This brief looks among 9 crystals of space group Cm that contain phosphorus for one with an effective hole mass of 0.175 mₑ, with a tolerance of 0.005 mₑ. Runs use PBEsol in ABINIT 10.8.3, one candidate at a time.

Earlier calculations supply the following minimum direct gaps for the candidates.

```
candidate      minimum direct gap (eV)
Al3Ga3Sb2As3P                     0.99
Al2GaAs2P                         1.50
Al2Ga3AsP4                        1.75
AlGa2As2P                         1.24
Al2GaSb2P                         0.84
Al4GaP5                           1.93
Al2Ga4AsP5                        1.31
AlGa2AsP2                         1.58
Al2GaAsP2                         1.57
```

Among crystals of space group Cm that contain phosphorus, a larger minimum direct gap has mostly gone with a larger effective hole mass in earlier results. This guides which candidate I try next. The first candidate is Al2Ga4AsP5, and its effective hole mass comes out as 0.288 mₑ. Too high. I pick Al2GaSb2P, with a smaller minimum direct gap of 0.84 eV, and get 0.172 mₑ. This is the crystal I was looking for, so the search ends here.